For TiO2 (rutile), the aim is to locate the biaxial strain in the (001) plane at which the minimum optical phonon frequency equals 148.4 cm⁻¹ within 2.0 cm⁻¹. The runs below were done with Buckingham in LAMMPS. Calculations for this entry are available only at -1.5, -0.75, 0, +0.75 and +1.5 %.

At 0 %, the starting point, the calculation yields 144.3 cm⁻¹.

The value is too low so far, and with a single data point the direction is not yet known. The second run, at +0.75 %, comes out at 155.8 cm⁻¹.

Although 0 % and +0.75 % are adjacent settings whose results enclose the target of 148.4 cm⁻¹, neither falls within the tolerance, so the search finds no match. Of the two, 0 % comes closest at 144.3 cm⁻¹. A linear interpolation between them suggests the target would be reached near +0.27 %.